We search 12 crystals that contain nitrogen for an elastic constant C11 of 138.7 GPa, within 10.0 GPa, running PET-OMat-S in UPET for one candidate at a time. For each candidate, the formation energy from earlier calculations is listed here.

```
candidate           formation energy (eV/atom)
Hf6TaC4N3 (R3m)                          -1.25
KCuMoN2 (P-4m2)                           0.02
ScAl2InN4 (P4/mmm)                       -0.83
NiSnN2 (P3m1)                             0.40
Zr2MoN3 (P-3m1)                          -1.27
AlGaIn6N8 (P3m1)                         -0.20
ScInN2 (P4/mmm)                          -0.79
ZrHf3N4 (I4/mmm)                         -1.81
Al6AsP2N3 (P31m)                         -0.65
ZrHfMo4N6 (P3m1)                         -0.74
Hf2Nb2RuN5 (R3m)                         -1.02
Zr2Ta3CrN6 (P3m1)                        -1.00
```

The choice is guided by earlier results for crystals that contain nitrogen, where a higher formation energy mostly went along with a lower elastic constant C11.

For Zr2MoN3, the first crystal calculated, the elastic constant C11 is 337.1 GPa. The last value is too high. A higher formation energy points to AlGaIn6N8, at -0.20 eV/atom, which gives 221.9 GPa. That result is too high, so a crystal with a higher formation energy comes next: KCuMoN2, whose formation energy is 0.02 eV/atom. It gives 142.9 GPa. This crystal meets the target, and the search ends after three runs.